Adjusting the lattice parameter c of Mg3ZnO4 (Cmmm) by share of Mg replaced by Ge

The aim is to find the share of Mg replaced by Ge at which the lattice parameter c of Mg3ZnO4 (Cmmm) reaches 3.0315 Å, within 0.0100 Å. This is determined by calculations with MACE-MPA-0 in MACE. The set of admissible settings is restricted to 0, 33.3, 66.7 and 100 %.

An initial calculation at 100 % yields 3.2171 Å. At the extreme setting used first, the computed value is too high. The remaining settings lie on a single side, and 66.7 % is taken next. It gives 3.1876 Å. Moving in the same direction as before, the next run is made at 0 %. It gives 3.0249 Å. This value agrees with the target of 3.0315 Å within the tolerance, so no further run is required. From the runs on either side, the setting that gives exactly 3.0315 Å is estimated by interpolation to be about 2.7 %.

A complete record of the runs described above, in the order of execution, is given below.

```
share replaced (%)   c (Å)
100                 3.2171
66.7                3.1876
0                   3.0249
```